Searching crystals of space group Cmmm for a target mean nearest-neighbour distance

The question here is which of 11 crystals of space group Cmmm has a mean nearest-neighbour distance of 2.30 Å, within 0.03 Å. The mean nearest-neighbour distance is calculated with PET-OMat-S in UPET, one candidate at a time.

The following table lists the known mean atomic mass of each candidate.

| candidate | mean atomic mass (u) |
|---|---|
| TaNbW2S8 | 74.8 |
| CdSn2Pb3TeSe5 | 124.5 |
| BaEuAl8 | 50.5 |
| ZrSi3O8 | 25.3 |
| Li6IBrCl4 | 32.5 |
| LaNiHgSi | 106.6 |
| NbSi3C4 | 28.2 |
| CoNi2RuSi8 | 41.8 |
| MnFe3 | 55.6 |
| Ti2AlCo4Ag | 58.3 |
| In3Ni2Ag | 95.0 |

For crystals of space group Cmmm, earlier results suggest that a higher mean atomic mass usually comes with a larger mean nearest-neighbour distance, and the search follows this. First we calculate Li6IBrCl4, which gives 2.52 Å. The value is too high, which points to a lower mean atomic mass. The next choice, ZrSi3O8 at 25.3 u, yields 1.83 Å. A linear estimate from the last two results points to a mean atomic mass of about 30.2 u. The closest candidate left is NbSi3C4, at 28.2 u. It gives 2.06 Å. The search ends here without a match. Judging by the results so far and the rule that guided the search, the crystal we are looking for should have a mean atomic mass between 28.2 u and 32.5 u, but none of the candidates not yet computed falls in that range. The closest result came from Li6IBrCl4, at 2.52 Å.